At which strain along [1-100] under uniaxial stress does the volume per atom of MgZn3O4 (R3m) reach 12.06 Å³, within 0.01 Å³? Calculations with MACE-MPA-0+D3(BJ) in MACE answer this. Calculations are available only at the following settings: -3, -2, -1 and 0 %.

Our starting point is −2 %, which gives 12.03 Å³. The value so far is too low. Since stretching a crystal usually gives it more volume, the next setting should lie on the side this indicates, so we try 0 %. It gives 12.10 Å³. If we draw a straight line through the last two results, it meets the target near −1.1 %. We run at −1 %, the closest setting available, and obtain 12.06 Å³. That is close enough to 12.06 Å³, and the search stops after three runs.